Elastic constant C11 of crystals of space group R3m that contain carbon: screening for a target value

Task: among 12 crystals of space group R3m that contain carbon, find one with an elastic constant C11 of 291.41 GPa ± 10.00 GPa. Candidates are calculated one by one with MACE-MPA-0 in MACE 0.3.16.

The table below lists the formation energy for each candidate, as obtained in earlier calculations.

```
candidate  formation energy (eV/atom)
HfTa2NbC4                     -0.7398
Si4Ge4PbC                      0.3671
TaAlSiC                       -0.1741
HfWGeC                        -0.3875
CuTeCN                         0.2442
VGaC2                          0.2862
HfTiAl4C5                     -0.3906
TiVSiC                        -0.6023
NbGaC2                         0.3690
TaGaC2                         0.2822
HfAlCN                        -0.8728
HfTaSiC                       -0.5977
```

For crystals of space group R3m that contain carbon, a higher formation energy has mostly been found together with a lower elastic constant C11 in earlier results. The next candidate was selected on this basis.

For Si4Ge4PbC, taken first, the elastic constant C11 is found to be 71.61 GPa. The value falls short of the target. A lower formation energy is chosen, that of HfWGeC (-0.3875 eV/atom), giving 288.89 GPa. The crystal sought is therefore this one. No further candidates were examined.